Of 12 crystals that contain phosphorus, one was sought with a minimum direct gap of 2.18 eV, within 0.07 eV. The minimum direct gap was calculated candidate by candidate, using HSE06 in VASP. Geometry: relaxed with r2SCAN prior to the calculations recorded here.

Before the runs, the mean atomic mass of all candidates was available, as follows.

| candidate | mean atomic mass (u) |
|---|---|
| Sn2AsP (R3m) | 85.83 |
| SrPH (R3m) | 39.87 |
| Mg2GeSnP4 (I-4) | 45.48 |
| Ga4SbAs2P (P-42m) | 72.68 |
| Ga7Sb2As4P (R3m) | 75.87 |
| Al2Ga6AsP7 (P3m1) | 47.75 |
| GaB2SbP2 (P3m1) | 45.84 |
| GaBAsP (R3m) | 46.61 |
| CuAu2PS4 (I-4) | 77.09 |
| Li5PS4Cl2 (Amm2) | 22.07 |
| AlP (P4_2/mnm) | 28.98 |
| BaMg2P2 (P-3m1) | 49.58 |

Among crystals that contain phosphorus, a higher mean atomic mass had mostly gone with a smaller minimum direct gap in earlier results. The search was steered by this.

Started with Mg2GeSnP4, which gave 2.29 eV. The last result was above the target. Next was Al2Ga6AsP7, chosen for its higher mean atomic mass of 47.75 u, and it gave 2.18 eV. That matched the target of 2.18 eV within the tolerance, and the search among crystals stopped here.